The aim was to find, among 10 crystals of space group P3m1 that contain selenium, one whose band gap is 1.3 eV to within 0.1 eV, calculating candidates one after another with PBEsol in FLEUR. All structures were relaxed with r2SCAN before these calculations. The candidates and their known mean atomic mass are as follows.

```
candidate    mean atomic mass (u)
Zn2BeTeSe2                  70.89
Zn4Se3S                     66.31
Zn3CdTe2Se2                 90.21
Hg4Se3S                    133.92
Mg2TeSe                     63.80
Hg4SeS3                    122.19
Zn2CdTeSe2                  88.12
CdPbSe2                    119.39
Cd4Se3S                     89.83
Zn2BeSe2S                   54.96
```

Among crystals of space group P3m1 that contain selenium, a higher mean atomic mass has mostly gone with a smaller band gap in earlier results, and this guides which candidate to try.

A first calculation for Cd4Se3S yields a band gap of 0.5 eV. Since the result is too low, we chose Mg2TeSe, whose mean atomic mass is lower at 63.80 u, and obtained 1.7 eV. Joining the last two results by a straight line suggests a mean atomic mass of roughly 72.48 u. The closest remaining candidate is Zn2BeTeSe2, at 70.89 u, which yields 1.2 eV. This lies within the tolerance around the target of 1.3 eV, so this crystal is the one sought, found after three runs.